In this exercise we ask at which biaxial strain in the (100) plane the volume per atom of AlNi2As (Pmc2_1) reaches 13.51 Å³, within 0.01 Å³. We answer the question with SevenNet-0 calculations in SevenNet. Only 0, +1, +2 and +3 % are available as settings for the runs, and any answer must be chosen from among them.

As a starting point we take 0 %, and the result is 13.47 Å³. Our current result is too low, and we know that stretching a crystal usually gives it more volume. This tells us which side of the range to search, and the next run, with +2 %, gives 13.54 Å³. If we draw a straight line through the two most recent results, it meets the target near +1.1 %. We therefore run at +1 %, the closest setting we can use, and get 13.51 Å³. This result is within the tolerance, which completes the search.